Using r2SCAN in the unnamed code, we calculate the minimum optical phonon frequency of 10 crystals of space group P3m1 one by one until a value of 79 cm⁻¹, within 2 cm⁻¹, is found.

Earlier calculations provide the volume per atom for every candidate. These values are collected below.

| candidate | volume per atom (Å³) |
|---|---|
| Cd3Te2S | 31.775 |
| Al5GaSb6 | 29.368 |
| TiAl2W3C2 | 13.227 |
| Al5GaAs6 | 22.863 |
| Al5GaN6 | 10.567 |
| HgZnTe2 | 31.921 |
| Al5GaP6 | 20.510 |
| GaIn3AsN3 | 17.127 |
| CdSnTeSe | 33.981 |
| Al3AsPN | 17.605 |

In crystals of space group P3m1, as earlier results show, those with a larger volume per atom mostly have a lower minimum optical phonon frequency. The search is directed accordingly.

1. The search begins with Al5GaN6. Its minimum optical phonon frequency is 102 cm⁻¹.
2. Since the result is too high, the next candidate should have a larger volume per atom. We choose Al3AsPN, with 17.605 Å³, and obtain 80 cm⁻¹.

No further crystals need to be examined, since this one meets the target within the tolerance.